**Share of Na replaced by Li and the mean nearest-neighbour distance of Na4B2O5 (C2/c)**

Calculations with MACE-MPA-0 in MACE 0.3.16 show at which share of Na replaced by Li the mean nearest-neighbour distance of Na4B2O5 (C2/c) comes to 1.741 Å, within 0.007 Å. The available settings are 0, 12.5, 50, 87.5 and 100 %. No others can be used.

First, a run at 87.5 %. It gives 1.611 Å. The result falls short of the target. We need a second point to find the direction. At 50 % we get 1.655 Å. The last step went the right way but not far enough. So the next run is at 0 %, further on. It gives 1.741 Å. This is close enough to the target of 1.741 Å. The search stops here.

The runs are collected below in the order in which they were done.

```
share replaced (%)	mean nearest-neighbour distance (Å)
87.5	1.611
50	1.655
0	1.741
```